Search of crystals that contain tin for a set value of effective electron mass

Calculations with LDA in VASP are used to find, among 9 crystals that contain tin, one whose effective electron mass is 0.38 mₑ within 0.01 mₑ. Candidates are taken one at a time. Each structure had first been relaxed with PBEsol. For each candidate, the minimum direct gap is already known from previous calculations and is tabulated below.

| candidate | structure | minimum direct gap (eV) |
|---|---|---|
| Sr4GeSnO8 | C2/m | 2.8 |
| Mg2Sn2SeS3 | Pm | 0.5 |
| HfSnPb2O6 | I4mm | 2.6 |
| BaSrZrSnO6 | Pmmm | 3.7 |
| BaSnP2O8 | C2/m | 4.0 |
| Cd2GeSnO6 | R3 | 0.9 |
| HfSnPb2O6 | P4/m | 2.3 |
| SiSnC2 | P6_3mc | 2.4 |
| ZnSi2SnO7 | C2 | 3.2 |

The choice is guided by earlier results for crystals that contain tin: within that group, those with a larger minimum direct gap mostly show a larger effective electron mass.

For Cd2GeSnO6, the first candidate, the effective electron mass comes out at 0.16 mₑ.

The value is too low. A crystal with a larger minimum direct gap is taken next, Sr4GeSnO8 (2.8 eV), and gives 0.38 mₑ.

The search therefore ends here, after two runs, with this crystal as the answer.